### A chosen substitution energy sought among phosphorus-doped crystals

It was to be found which of 13 phosphorus-doped crystals reaches a substitution energy of 1.5 eV, within 0.3 eV. For this, the candidates were calculated one at a time with r2SCAN+rVV10, using the unnamed plane-wave code.

The change in volume per atom of each candidate is known from earlier calculations and is listed below.

| candidate | crystal structure | defect | change in volume (%) |
|---|---|---|---|
| CdSiN2 | Pna2_1 | P-doped, cell of 32 atoms | 4.24 |
| Ge4SnTe4Se | R3m | P-doped, cell of 30 atoms | -3.45 |
| TiFe4Si3 | P4/mmm | P-doped, cell of 32 atoms | -0.19 |
| HfCu2Se3 | C2/m | P-doped, cell of 24 atoms | -1.58 |
| ZnO | wurtzite | P-doped, cell of 48 atoms | 0.93 |
| LiNbO3 | R-3 | P-doped, cell of 40 atoms | 6.75 |
| GaN | zinc blende | P-doped, cell of 54 atoms | 2.44 |
| GeS | Pnma | P-doped, cell of 32 atoms | -1.14 |
| WMoS4 | P-3m1 | P-doped, cell of 48 atoms | -0.46 |
| W4SeS7 | P3m1 | P-doped, cell of 48 atoms | -0.64 |
| BaGeB2O6 | R-3 | P-doped, cell of 40 atoms | 3.74 |
| NbMo3C2N2 | P3m1 | P-doped, cell of 32 atoms | 2.76 |
| BaAl2O4 | P6_322 | P-doped, cell of 42 atoms | 5.43 |

Earlier results for phosphorus-doped crystals show that those with a larger change in volume per atom mostly have a higher substitution energy, and this was used to guide the choice of candidates.

For P-doped BaAl2O4, the first candidate, the substitution energy came out as 7.3 eV.

The result exceeded the target, and P-doped HfCu2Se3, whose change in volume per atom was -1.58 %, was chosen for its smaller change in volume per atom. It gave 1.0 eV.

From a straight line through the last two results, a change in volume per atom of about -1.02 % would be needed. P-doped GeS, with -1.14 %, is the closest of those left and gave 1.6 eV.

This lies within the tolerance, and the search was stopped after three runs, with this crystal as the result.